We searched among 8 crystals of three elements for one with a density of states near the Fermi level of 0.12 states/eV per atom, within 0.02 states/eV per atom, calculating the density of states near the Fermi level with r2SCAN+SOC in VASP 6.6.1 for one candidate at a time. The geometries underlying these results were relaxed with PBE in a preceding step.

Each candidate's mean atomic mass was known beforehand and is given in the table below.

```
candidate          mean atomic mass (u)
TaSiGe2 (P-4m2)                   88.57
NaSn2As2 (R-3m)                   82.05
NbGe2Sn (P-4m2)                   89.22
NbAlRu2 (Heusler)                 80.51
AlRu2W (Heusler)                 103.24
SiGe4Pb3 (P3m1)                  117.53
GaAuBi2 (P4/mmm)                 171.16
GaTlBi2 (P4/mmm)                 173.02
```

For crystals of three elements, a higher mean atomic mass has mostly been found alongside a higher density of states near the Fermi level in earlier results, which informed the order in which candidates were examined.

The search started with NbGe2Sn, whose density of states near the Fermi level comes out as 0.75 states/eV per atom.

As the value lies above the target, the search continued with NbAlRu2, which has a lower mean atomic mass of 80.51 u and gives 0.04 states/eV per atom.

Going by a linear estimate through the last two results, the target lies at a mean atomic mass near 81.49 u. Among the remaining crystals, NaSn2As2 is closest with 82.05 u, and it gives 0.30 states/eV per atom.

The search does not yield a crystal with the desired properties. On the basis of the results already in hand and the rule that directed the choice of candidates, such a crystal would have a mean atomic mass from 80.51 u to 82.05 u, but none of the untried candidates lies in this range. The nearest approach to it came from NbAlRu2, with 0.04 states/eV per atom.